Al4GeC2 (R3m): pressure for a specified lattice parameter c

This search finds the pressure for which Al4GeC2 (R3m) reaches a lattice parameter c of 31.9033 Å, with a tolerance of 0.0800 Å. Runs use PET-OMat-S in UPET. Permitted settings for the runs are 0, 2, 4 and 8 GPa. Intermediate values are not available.

A first calculation at 0 GPa yields 33.5140 Å. Pressure usually shortens the lattice parameters. As the value is too high, 2 GPa is the next setting to try. It gives 33.0483 Å. The last two runs, joined by a straight line, meet the target at roughly 6.9 GPa. The next run is at 8 GPa: 31.9254 Å. The result lies within the tolerance, and no further runs are needed.